# Searching crystals that contain aluminium for a chosen formation energy

Among 12 crystals that contain aluminium, we look for one with a formation energy of −0.417 eV/atom, to within 0.100 eV/atom. Each candidate is calculated in turn with MACE-MPA-0, using MACE.

Earlier calculations give the mean nearest-neighbour distance of each candidate, as listed below.

| candidate | structure | mean nearest-neighbour distance (Å) |
|---|---|---|
| Nd2AlGaO6 | R-3 | 2.016 |
| YAlO3 | R3m | 1.978 |
| LuYAl2O6 | Imm2 | 1.964 |
| LaAlSnPbO6 | F-43m | 2.105 |
| TaAl3Cu2 | P4mm | 2.615 |
| Al8Sb3P2N3 | P3m1 | 2.219 |
| Al2Ni7Pb2 | P-6m2 | 2.441 |
| Al3NiAg | R3m | 2.637 |
| Li2AlInTe4 | I-4 | 2.695 |
| AlIr3 | Cu3Au type | 2.734 |
| AlPtMo6 | Pm-3 | 2.537 |
| Al3BiO6 | Cm | 1.877 |

We are guided by earlier results for crystals that contain aluminium, in which those with a larger mean nearest-neighbour distance mostly show a higher formation energy.

Our first choice is YAlO3. The result is −3.341 eV/atom.

Too low. The next candidate, Al3NiAg, has a larger mean nearest-neighbour distance of 2.637 Å and gives −0.066 eV/atom.

From a linear estimate based on the last two results, the target lies at a mean nearest-neighbour distance of about 2.566 Å. The nearest remaining candidate, AlPtMo6 with 2.537 Å, gives −0.163 eV/atom.

A straight line through the last two results puts the target at a mean nearest-neighbour distance of about 2.275 Å. Of the remaining candidates, Al8Sb3P2N3 comes nearest (2.219 Å), and it gives −0.383 eV/atom.

That matches the target of −0.417 eV/atom, so this crystal is the one sought.